The question is at which biaxial strain in its plane the film height of InTe (single layer) reaches 5.50 Å, within 0.01 Å. I answered it with calculations using PBE in GPAW. As for the grid, it covers -1, 0, +1 and +2 % and nothing in between, since no other settings could be run.

Starting at 0 %, the result is 5.59 Å. That is too high, and one run doesn't show which way to go, so the second run is at +1 %. It gives 5.54 Å.

From a linear estimate through the last two runs, the target should be near +1.8 %. The closest available setting, +2 %, gives 5.50 Å. That matches 5.50 Å within tolerance, so the search is done.